## Searching among crystals that contain strontium for a given elastic constant C11

The task was to find which of 13 crystals that contain strontium had an elastic constant C11 of 207 GPa, within 10 GPa. The elastic constant C11 was calculated with MACE-MPA-0 in MACE 0.3.16 for one candidate at a time. The following table gives the volume per atom of the candidates, which had been calculated earlier.

```
candidate          structure  volume per atom (Å³)
Sr2TiSnO6             P4/mmm                13.011
SrGa2Pd2              I4/mmm                20.861
SrSiO3      cubic perovskite                10.069
KSrTaNbO6              F-43m                13.368
SrCaSb                I4/mmm                34.785
SrEuTi2O6             P4/mmm                12.268
BaSrHf6O12               R3m                13.485
Sr2HfPbO6               P4/m                14.610
SrMnCoAs2              I-4m2                18.911
Sr2Hf3PbO9            P4/mmm                14.252
BaSr3Sb2O               I4mm                32.146
BaSrGe2O6             P4/mmm                12.006
SrZn2AsP                P3m1                21.994
```

Since earlier results for crystals that contain strontium mostly paired a larger volume per atom with a lower elastic constant C11, this was used to decide which candidate to try.

1. The first calculation was for SrMnCoAs2, and the result was 125 GPa.
2. This was too low, so a crystal with a smaller volume per atom was chosen next: Sr2TiSnO6, whose volume per atom was 13.011 Å³. It gave 281 GPa.
3. A linear estimate based on the last two results gave a volume per atom of about 15.810 Å³. The closest remaining candidate, Sr2HfPbO6 at 14.610 Å³, gave 206 GPa.

This matched the target of 207 GPa, and the search was stopped.